## Searching films with (110) faces that contain tellurium for a chosen ionisation energy

Question: which of 9 films with (110) faces that contain tellurium has an ionisation energy of 5.7 eV, within 0.1 eV? We calculate the ionisation energy one candidate at a time, using HSE06@PBE in GPAW 26.7.0. All calculations start from structures relaxed with r2SCAN.

We already have band gaps for all candidates from earlier calculations. They are listed below.

```
candidate        crystal structure    film  band gap (eV)
Cs2Te3(110)                 Cmc2_1  13.7 Å            1.5
Cd2TeSe(110)                Pmn2_1   8.0 Å            1.7
Cd3TeSe2(110)               Cmc2_1   4.3 Å            2.9
ZnTe(110)              zinc blende  17.1 Å            2.4
SrCaTe2(110)                P4/mmm  19.4 Å            2.6
MgTe2(110)                    Pa-3   9.9 Å            1.8
AgInTe2(110)                 I-42d   6.8 Å            1.6
Pb2TeSe(110)                  P4mm  12.7 Å            1.2
MgPb2Te2Se(110)               I4mm   9.4 Å            1.2
```

Among films with (110) faces that contain tellurium, a larger band gap mostly goes with a higher ionisation energy. This comes from earlier results. It helps us pick the next candidate.

First up is MgTe2(110), with an ionisation energy of 5.4 eV.

The value falls short. ZnTe(110) has a larger band gap, namely 2.4 eV. We calculate it and get 5.6 eV.

The result is close enough to the target. So this crystal is the one we wanted.